This page records a search for the biaxial strain in the (001) plane that brings the in-plane stress of AlIn4Sb3P2 (Imm2) to 0.40 GPa (tolerance 0.08 GPa), using LDA in SIESTA 5.4.2. Runs are possible at -1, -0.5, +0.5 and +1 % and at no other settings.

I began with -1 % and got -0.80 GPa. The result so far is too low. Since more stretching needs more tensile stress, I moved to +0.5 %, which gives 0.37 GPa. That is within the tolerance, so the search ends here.